In this example we want to find the pressure at which the lattice parameter b of Na2H2SeO (Pm) comes to 3.764 Å, within 0.020 Å. We answer this with calculations using LDA in GPAW 26.7.0. Only 0, 4, 8 and 12 GPa are available as settings for the runs, and any answer must be chosen from among them.

We begin with a first run at 0 GPa, which gives 4.018 Å. Because the current value is too high, we need to push it the other way. Here a basic physical fact helps: pressure usually shortens the lattice parameters. Following it, we choose 8 GPa and obtain 3.649 Å. The last two runs define a straight line that crosses the target at around 5.5 GPa. At 4 GPa, the closest setting to that, the result is 3.755 Å. The result lies within the tolerance, which means the search is finished. Reaching 3.764 Å took three runs.